Which of these 13 crystals that contain silver has a mean nearest-neighbour distance of 2.34 Å, within 0.03 Å? Each candidate is calculated in turn, with PET-MAD-S 1.6 in UPET.

For each candidate the mean atomic mass is available in advance:

| candidate | mean atomic mass (u) |
|---|---|
| CuAg2Br3 (P-3m1) | 86 |
| MgAg2HgAs2S6 (P1) | 65 |
| Mg2In3Ag3 (P-6m2) | 90 |
| Li2AgF3 (P6_3/mcm) | 30 |
| TaAg2 (P6_422) | 132 |
| Ag2GePbS4 (Fmm2) | 78 |
| Rb2TaAgS4 (Fddd) | 73 |
| CdAg5Sn2 (Pmm2) | 111 |
| KY2AgO4 (C2/m) | 49 |
| TaAgO3 (cubic perovskite) | 67 |
| K4AgAuSb2 (C2/m) | 88 |
| Al3Cu4Ag3 (P3m1) | 66 |
| Ag2SnPbS4 (C2/m) | 84 |

For crystals that contain silver, a higher mean atomic mass mostly goes with a larger mean nearest-neighbour distance. We use this to pick the next candidate.

The first candidate is Mg2In3Ag3. Its mean nearest-neighbour distance comes out at 2.96 Å. Since the result is too high, the next candidate has a lower mean atomic mass. This is Li2AgF3, with 30 u. Its result: 2.10 Å. Linear estimate from the last two results: a mean atomic mass of about 47 u. The nearest remaining candidate is KY2AgO4 (49 u). Result: 2.37 Å. This is the crystal that was sought.